At which strain along [1-100] under uniaxial stress does the volume per atom of Ba3Nb2O8 (R-3m) reach 17.66 Å³, within 0.02 Å³? r2SCAN calculations in VASP answer this. No setting other than 0, +1.5, +3 and +4.5 % can be run.

Starting at 0 %, the value is 17.41 Å³. So far the result is too low. Because stretching a crystal usually gives it more volume, the search moves to +1.5 %. The result there is 17.53 Å³. Drawing a straight line through the last two points puts the target near +3.1 %. At +3 %, the nearest available setting, the value is 17.66 Å³. That result meets the target of 17.66 Å³ within the tolerance. The search stops after three runs.